**Finding a crystal with a given band gap among crystals of space group Cmc2_1**

Using the unnamed code with HSE06, we calculate the band gap of 10 crystals of space group Cmc2_1 one at a time, until one reaches 3.306 eV within 0.200 eV. From earlier calculations, the volume per atom of every candidate is already known:

| candidate | volume per atom (Å³) |
|---|---|
| YTaO4 | 13.2 |
| WP2 | 14.5 |
| Cu2SiS3 | 17.9 |
| Mg2CdSeS2 | 24.7 |
| Ag2SnSeS2 | 25.9 |
| CdHg2Se2S | 28.1 |
| LuTaO4 | 13.1 |
| Sr2ZnAsP | 26.4 |
| Ag2SnTe2Se | 31.9 |
| Ti2N2O | 16.2 |

For crystals of space group Cmc2_1, earlier results mostly pair a larger volume per atom with a smaller band gap. Candidates are picked with this in mind.

Starting from YTaO4, the calculated band gap is 5.197 eV. The value lies above the target. Next is Cu2SiS3, whose volume per atom of 17.9 Å³ is larger, and it gives 2.496 eV. A linear estimate based on the last two results gives a volume per atom of about 16.5 Å³. Of the remaining crystals, Ti2N2O is closest at 16.2 Å³, and its result is 3.272 eV. The search is therefore over: this crystal meets 3.306 eV.